# Finding the biaxial strain in the (001) plane that gives BaAl4PbTe8 (P422) the wanted density

This memo records a search for the biaxial strain in the (001) plane at which BaAl4PbTe8 (P422) reaches a density of 5.169 g/cm³, give or take 0.020 g/cm³. All runs use PBE in VASP. My runs are limited to -3, -1.5, 0, +1.5 and +3 %.

The first run, at -3 %, gives 5.285 g/cm³. It is known that stretching a crystal usually lowers its density. The value I have is too high, so I stepped to -1.5 % on the appropriate side and obtained 5.160 g/cm³. That meets the target within tolerance. I ended the search after two runs. If I interpolate between the runs, 5.169 g/cm³ itself would fall at about -1.61 %.